We search 15 crystals of space group P6_3/mmc that contain phosphorus for a density of 6.172 g/cm³, within 0.300 g/cm³, with one r2SCAN calculation in the unnamed code per candidate. The mean atomic mass of each candidate is already known:

| candidate | mean atomic mass (u) |
|---|---|
| ScP | 38 |
| MoP | 63 |
| TiP | 39 |
| Ba3BPO3 | 63 |
| Sc2BiP | 82 |
| Nb2PC | 57 |
| BaAgP | 92 |
| CaCuP | 45 |
| NiMoP2 | 54 |
| SrPdP | 75 |
| Li3P | 13 |
| HfP | 105 |
| ZrP | 61 |
| TaP | 106 |
| VP | 41 |

Since earlier results for crystals of space group P6_3/mmc that contain phosphorus show that a higher mean atomic mass mostly goes with a higher density, the choice follows this trend.

For the first candidate, ScP, the density is 3.294 g/cm³. Since the result is too low, we turn to a higher mean atomic mass and take SrPdP (75 u). It gives 5.652 g/cm³. A linear estimate from the last two results places the target at a mean atomic mass of about 83 u. The closest remaining candidate is Sc2BiP, at 82 u, which gives 6.052 g/cm³. It is thus the crystal sought, identified after three runs.